## Tuning the lattice parameter a of Ca2GeSnF8 (P4mm) by pressure

This search looks for the pressure giving Ca2GeSnF8 (P4mm) a lattice parameter a of 4.1585 Å, with a tolerance of 0.0030 Å. Each run is an rVV10 calculation in Quantum ESPRESSO 7.5. For reference, the available settings are 0, 1, 2, 3 and 4 GPa, and no others.

At 1 GPa the calculation returns 4.1878 Å. 2 GPa was chosen next because pressure usually shortens the lattice parameters and the last value was too high. It comes out at 4.1710 Å. The last two runs, joined by a straight line, point to roughly 2.7 GPa. Running at 3 GPa, the nearest available, gives 4.1566 Å. Inside the tolerance, so no further runs are needed. Three runs in all.